**Finding a crystal with a chosen Debye temperature among crystals of space group P-43m that contain sulfur**

This entry searches 9 crystals of space group P-43m that contain sulfur for a Debye temperature of 280.22 K. A deviation of 4.00 K is accepted. Each candidate is calculated in turn with SevenNet-0 in SevenNet 0.13.0. The volume per atom of every candidate is known from earlier calculations. It is listed below.

| candidate | volume per atom (Å³) |
|---|---|
| Hg4Se3S | 29.877 |
| Na3Li4AgS4 | 19.592 |
| Zn4SO3 | 14.115 |
| ZnCd3S4 | 24.646 |
| Zn4Se3S | 22.759 |
| BeCu3S4 | 16.961 |
| Zn4S3O | 18.003 |
| NaLi4Ag3S4 | 18.796 |
| Mg4Se3S | 26.000 |

Among crystals of space group P-43m that contain sulfur, a larger volume per atom mostly goes with a lower Debye temperature. This rule comes from earlier results. It is used to pick the next candidate.

For Zn4SO3, the first candidate, the Debye temperature is 356.20 K.

This is above the target. The next candidate should have a larger volume per atom. The choice is Na3Li4AgS4 (19.592 Å³), which gives 281.09 K.

The crystal matches the target within the tolerance. No further candidates are needed.